Finding the pressure that gives ScB5N6 (R32) a chosen density

For ScB5N6 (R32), a density of 2.77 g/cm³ is targeted, with a tolerance of 0.01 g/cm³. The pressure is varied, and each setting is calculated with PBE+D3(BJ) in VASP. The available runs cover the settings 0, 0.5, 1 and 1.5 GPa. No other setting can be run.

The initial setting is 1 GPa. It gives 2.73 g/cm³. The last result was too low. The correction follows from the fact that pressure raises the density. The next run was made at 1.5 GPa. This gave 2.77 g/cm³. The result meets the target of 2.77 g/cm³ within the tolerance. No further run is needed, and the search ends after two runs.